# Finding the biaxial strain in the (0001) plane that gives Ta4VWC6 (P3m1) a target mean nearest-neighbour distance

I look for the biaxial strain in the (0001) plane at which the mean nearest-neighbour distance of Ta4VWC6 (P3m1) comes to 2.1682 Å, within 0.0020 Å, using PBE in Quantum ESPRESSO. Runs were possible only at -3.6, -2.4, -1.2 and 0 %, so the answer is limited to these settings.

My first run is at 0 % and yields 2.1943 Å. Because stretching a crystal usually moves its atoms apart and the current value is too high, the next setting to try is -1.2 %. It gives 2.1837 Å. From a straight line through the last two points, the target should lie at about -3.0 %. The closest setting I can use is -2.4 %, and it gives 2.1742 Å. A linear estimate from the last two runs puts the target near -3.2 %, so I run at -3.6 %, the closest available setting. It gives 2.1640 Å. None of the available settings gives a result within the tolerance. The target of 2.1682 Å sits between the values for -3.6 % and -2.4 %, which are neighbours. Of the two, -3.6 % is closer, at 2.1640 Å. Drawing a straight line between them, I estimate the target at about -3.1 %.